**Screening crystals of space group P3m1 for a chosen Fermi velocity**

Our task is to find, among 13 crystals of space group P3m1, a crystal with a Fermi velocity of 3.8 ×10⁵ m/s, within 0.1 ×10⁵ m/s. Each candidate is calculated in turn with r2SCAN+rVV10, using VASP. The geometries entering these calculations come from a prior relaxation with PBEsol.

For each candidate the mean atomic mass is already known, as the following table shows.

| candidate | mean atomic mass (u) |
|---|---|
| CoIrMo2 | 111 |
| HgSiBi2 | 162 |
| Mn2AsCl | 55 |
| ZnCuO2 | 40 |
| CrMoN2 | 44 |
| NiTeSe | 88 |
| MnMoAsP | 64 |
| NbMoN2 | 54 |
| CoNiPt | 104 |
| WMoN2 | 77 |
| NiPdPt | 120 |
| ZnHgSeO | 90 |
| TiWC | 81 |

For crystals of space group P3m1, earlier results suggest that the mean atomic mass and the Fermi velocity tend to rise together: a higher mean atomic mass mostly comes with a higher Fermi velocity. This helps us choose among the candidates.

Beginning with CrMoN2, we find a Fermi velocity of 2.5 ×10⁵ m/s. Since the value is too low, the search turns to a higher mean atomic mass, choosing NiTeSe (88 u). It gives 5.6 ×10⁵ m/s. The straight line through the two most recent results reaches the target at a mean atomic mass of about 62 u. Choosing the nearest remaining crystal, MnMoAsP with 64 u, we find 3.5 ×10⁵ m/s. A straight line through the last two results puts the target at a mean atomic mass of about 67 u. Of the crystals left, WMoN2 comes nearest, with 77 u, and it gives 3.9 ×10⁵ m/s. Since this is within the tolerance of the target, this crystal is the one we were looking for.